We want the mean nearest-neighbour distance of ZrSnPb2O6 (Pmm2) to come to 2.108 Å, within 0.001 Å, and ask which biaxial strain in the (001) plane achieves this. The answer comes from PBEsol calculations in the unnamed code. Only the settings -1, 0, +1 and +2 % are open to calculation, and no values in between can be tried.

At 0 %, the starting point, the result is 2.103 Å. So far the value is too low. Physics gives a clear hint here: stretching a crystal usually moves its atoms apart. Following that hint, we move to +1 % and obtain 2.108 Å. This meets the tolerance, and no further runs are needed.